### Finding the share of Ag replaced by K at which AgBr (rock salt) has a given Debye temperature

Find the share of Ag replaced by K for which the Debye temperature of AgBr (rock salt) equals 158.34 K, within 1.00 K. The calculations use PET-OMAD-S and run in UPET. A calculation is possible at 0, 25, 75 and 100 %, but at no other setting.

Start with 0 %. The calculation returns 139.44 K.

Since the first run sits at the end of the range and gives a value that is too low, only one direction is open. We try 75 %. This gives 161.09 K.

The target lies between the results at 0 % and 75 %. So the next run is at 25 %, between the two. It gives 157.95 K.

This value is close enough to the target of 158.34 K. The search stops here.

For exactly 158.34 K, interpolation between the runs gives about 31.2 %.